Finding the biaxial strain in the (001) plane for a target density in TiC (rock salt)

We look for the biaxial strain in the (001) plane at which TiC (rock salt) has a density of 4.91 g/cm³. A deviation of up to 0.01 g/cm³ is accepted. The calculations use PBEsol in VASP. The available settings are limited to -0.75, 0, +0.75 and +1.5 %.

The first run is at 0 %. It gives 5.02 g/cm³.

The last value was too high. It is known that stretching a crystal usually lowers its density. We therefore try +1.5 %. With this setting the result is 4.91 g/cm³.

The result lies within the tolerance. The search took two runs in total.